Which of 12 germanium vacancies reaches a defect formation energy of 1.7 eV? A deviation of up to 0.3 eV is accepted. The candidates are calculated one after the other, using MACE-MPA-0 in MACE. For each candidate, the outward shift of the neighbours was calculated earlier. The table below collects these values.

```json
[
  {"candidate": "Ge", "crystal structure": "I4_1/amd", "defect": "Ge vacancy, +0.5% biaxial strain in the (001) plane, cell of 31 atoms", "mean outward shift of neighbours (Å)": -0.35},
  {"candidate": "Si3Ge6Sn", "crystal structure": "R3m", "defect": "Ge vacancy (site 4 of 6), cell of 29 atoms", "mean outward shift of neighbours (Å)": -0.35},
  {"candidate": "SiGe3Sn2N8", "crystal structure": "Pm", "defect": "Ge vacancy (site 3 of 3), cell of 27 atoms", "mean outward shift of neighbours (Å)": -0.04},
  {"candidate": "Ag2GeO3", "crystal structure": "Pmmn", "defect": "Ge vacancy, cell of 23 atoms", "mean outward shift of neighbours (Å)": 0.33},
  {"candidate": "KAgGeF6", "crystal structure": "F-43m", "defect": "Ge vacancy, cell of 35 atoms", "mean outward shift of neighbours (Å)": 0.47},
  {"candidate": "SiGe5N8", "crystal structure": "I-4", "defect": "Ge vacancy (site 2 of 2), cell of 27 atoms", "mean outward shift of neighbours (Å)": 0.08},
  {"candidate": "Si3Ge", "crystal structure": "P2_1/m", "defect": "Ge vacancy (next to 3 Ge and 1 Si), cell of 31 atoms", "mean outward shift of neighbours (Å)": -0.29},
  {"candidate": "Si3Ge2C", "crystal structure": "P3m1", "defect": "Ge vacancy (site 2 of 2), cell of 23 atoms", "mean outward shift of neighbours (Å)": -0.35},
  {"candidate": "Ge5SnN8", "crystal structure": "Pm", "defect": "Ge vacancy (site 1 of 5), cell of 27 atoms", "mean outward shift of neighbours (Å)": 0.00},
  {"candidate": "HfGe2", "crystal structure": "Cmcm", "defect": "Ge vacancy (8-fold site), cell of 29 atoms", "mean outward shift of neighbours (Å)": -0.05},
  {"candidate": "MgZnGe2O6", "crystal structure": "R3", "defect": "Ge vacancy (site 1 of 2), cell of 39 atoms", "mean outward shift of neighbours (Å)": 0.24},
  {"candidate": "SiGe5", "crystal structure": "P6_3mc", "defect": "Ge vacancy (site 2 of 5), cell of 35 atoms", "mean outward shift of neighbours (Å)": -0.32}
]
```

Guide for the search: earlier results for germanium vacancies. In these, the defect formation energy is mostly higher where the outward shift of the neighbours is larger.

The search starts with the Ge vacancy in Ge5SnN8. The calculated defect formation energy is 8.2 eV. The value lies above the target. So the next candidate should have a smaller outward shift of the neighbours. The Ge vacancy in Ge is chosen, at -0.35 Å. Its result is 1.8 eV. This is the crystal looked for. The search concludes.